**The volume per atom of Sb2Te2Se (R-3m) as a function of strain along [0001] under uniaxial stress: locating a target value**

At what strain along [0001] under uniaxial stress does the volume per atom of Sb2Te2Se (R-3m) reach 29.823 Å³, to within 0.030 Å³? We answer this with PBE+D3(BJ) calculations in VASP 6.6.1. Calculations are available only at 0, +1.2, +2.4 and +3.6 %, so the answer has to be one of these settings.

The search opens with a run at +2.4 %, which gives 30.069 Å³. At present the result is too high. We know that stretching a crystal usually gives it more volume, and this points towards 0 %. That setting gives 29.678 Å³. A straight line through the last two runs reaches the target at about +0.9 %. The nearest available setting is +1.2 %, which gives 29.844 Å³. We have thus reached 29.823 Å³ within the tolerance, and the search finishes here.